Setting pressure to obtain a target lattice parameter c for ZnSn2O3 (P4/nmm)

The aim was to find the pressure at which the lattice parameter c of ZnSn2O3 (P4/nmm) reached 13.4065 Å, within 0.0200 Å. Calculations with r2SCAN+D3(BJ) in VASP 6.6.1 were used to answer this. Calculations could be carried out only at 0, 0.5, 1 and 2 GPa.

At 2 GPa, the first run gave 13.1552 Å. At this point the result was too low. It is known that pressure usually shortens the lattice parameters. The search therefore moved to 1 GPa, which gave 13.2883 Å. Following a straight line through the last two points, the target was expected at about 0.11 GPa. The next run, at 0 GPa, gave 13.4430 Å. Since the target fell between the values at 0 GPa and 1 GPa, 0.5 GPa was chosen next. It gave 13.3639 Å. The target of 13.4065 Å fell between the results of 0 GPa and 0.5 GPa, two neighbouring settings, and neither result was within the tolerance. The search therefore ended without a match. Of the two, 0 GPa came closest, with 13.4430 Å. Interpolating linearly between the two results gave an estimate of about 0.23 GPa for the target.